Sought here is the pressure that gives K3NaS2O8 (P-3m1) a lattice parameter a of 5.5516 Å within 0.0200 Å. The values come from PBEsol in VASP. Runs are possible only at 0, 2.5, 5, 7.5 and 10 GPa.

The search begins at 0 GPa, with a result of 5.6684 Å.

It is known that pressure usually shortens the lattice parameters. With the current value too high, that points to 2.5 GPa, and the run there gives 5.5548 Å. This falls within the tolerance, so the search for 5.5516 Å ends with two runs.